Among 8 crystals that contain lead, we look for one with a formation energy of −1.51 eV/atom, to within 0.04 eV/atom. Each candidate is calculated in turn, with PBE+U in VASP. Here are the candidates with their known mean atomic mass:

```json
[
  {"candidate": "BaFe4PbO8", "structure": "Imm2", "mean atomic mass (u)": 49.7},
  {"candidate": "SrV6Pb2O18", "structure": "R3m", "mean atomic mass (u)": 40.6},
  {"candidate": "GdAu3Pb6", "structure": "Cmcm", "mean atomic mass (u)": 199.1},
  {"candidate": "VPbP2O8", "structure": "C2/c", "mean atomic mass (u)": 37.3},
  {"candidate": "Mn2Pb5BiO10", "structure": "I4/mmm", "mean atomic mass (u)": 84.2},
  {"candidate": "MnPb2Sb6O18", "structure": "R3m", "mean atomic mass (u)": 55.1},
  {"candidate": "La3VPbO8", "structure": "Cmcm", "mean atomic mass (u)": 61.8},
  {"candidate": "CoPb2As2O8", "structure": "C2/m", "mean atomic mass (u)": 57.8}
]
```

We can use a trend from earlier results. For crystals that contain lead, the formation energy is mostly higher where the mean atomic mass is higher.

First up is GdAu3Pb6, with a formation energy of −0.04 eV/atom. The value is too high. Going to a lower mean atomic mass, the next candidate is Mn2Pb5BiO10 at 84.2 u, giving −1.49 eV/atom. That matches −1.51 eV/atom within the tolerance, so this crystal is our answer.